Matching a required ionisation energy within films with (10-10) faces

Among 13 films with (10-10) faces, which one has an ionisation energy of 3.7 eV to within 0.1 eV? I find out by calculating candidates one by one with PBEsol, in VASP 6.6.1.

For each candidate, the table gives its band gap from earlier calculations.

```json
[
  {"candidate": "SnPb2Te2Se(10-10)", "crystal structure": "P-3m1", "film": "15.4 Å", "band gap (eV)": 0.42},
  {"candidate": "CsMgCl3(10-10)", "crystal structure": "P6_3/mmc", "film": "6.2 Å", "band gap (eV)": 5.13},
  {"candidate": "Cd3Se2S(10-10)", "crystal structure": "P-3m1", "film": "6.8 Å", "band gap (eV)": 0.44},
  {"candidate": "NaS(10-10)", "crystal structure": "P-62m", "film": "17.6 Å", "band gap (eV)": 0.26},
  {"candidate": "AgCl(10-10)", "crystal structure": "wurtzite", "film": "10.9 Å", "band gap (eV)": 1.50},
  {"candidate": "ZrSiC2(10-10)", "crystal structure": "P6_3mc", "film": "8.6 Å", "band gap (eV)": 0.23},
  {"candidate": "HgSe(10-10)", "crystal structure": "wurtzite", "film": "11.3 Å", "band gap (eV)": 0.27},
  {"candidate": "InP(10-10)", "crystal structure": "wurtzite", "film": "3.6 Å", "band gap (eV)": 1.75},
  {"candidate": "In6SbAs3P2(10-10)", "crystal structure": "P31m", "film": "19.3 Å", "band gap (eV)": 0.54},
  {"candidate": "Cd2SeS(10-10)", "crystal structure": "P6_3mc", "film": "7.3 Å", "band gap (eV)": 1.08},
  {"candidate": "WTeO6(10-10)", "crystal structure": "R-3", "film": "5.9 Å", "band gap (eV)": 1.93},
  {"candidate": "HgTe(10-10)", "crystal structure": "wurtzite", "film": "12.0 Å", "band gap (eV)": 0.37},
  {"candidate": "Sc2Al3InN6(10-10)", "crystal structure": "P31m", "film": "4.9 Å", "band gap (eV)": 1.62}
]
```

The choice is guided by a trend seen earlier for films with (10-10) faces. Where the band gap is larger, the ionisation energy is mostly higher as well. I start with InP(10-10) and obtain 5.3 eV. Too high. I therefore pick ZrSiC2(10-10), whose band gap is smaller at 0.23 eV, and obtain 3.2 eV. From the last two results, a straight line points to a band gap of about 0.59 eV. I take In6SbAs3P2(10-10), whose band gap of 0.54 eV is the closest remaining, and get 4.9 eV. To bring the value down I take NaS(10-10), whose band gap of 0.26 eV is smaller. It yields 3.7 eV. The search is complete after four runs, since this is the crystal sought.